### A search of crystals that contain magnesium for a prescribed band gap

Calculations with G0W0@PBE in VASP are made, one candidate after another, to find which of 9 crystals that contain magnesium reaches a band gap of 1.3 eV within 0.2 eV. These calculations start from structures that had been relaxed with PBE.

Known in advance for all candidates is the mean atomic mass, as listed here:

| candidate | mean atomic mass (u) |
|---|---|
| LiMgAs (half-Heusler) | 35.39 |
| MgCd2SeS2 (P3m1) | 65.37 |
| MgZn2CdO4 (P3m1) | 41.43 |
| MgCdTeS (P3m1) | 74.09 |
| MgSnO3 (R-3) | 38.20 |
| MgZnF4 (Cmmm) | 27.61 |
| Mg2SiSnO6 (R3) | 29.14 |
| MgO (P6_3/mmc) | 20.15 |
| MgScGaO4 (R3m) | 29.00 |

For crystals that contain magnesium, previous results indicate that the band gap is mostly smaller where the mean atomic mass is higher. The choice of the next candidate is based on this trend.

1. The search begins with MgO. Its band gap is calculated to be 5.5 eV.
2. As the result exceeds the target, the next candidate should have a higher mean atomic mass. MgZn2CdO4, with 41.43 u, gives 1.2 eV.

The search thus ends with this crystal, whose value matches the target of 1.3 eV within the tolerance.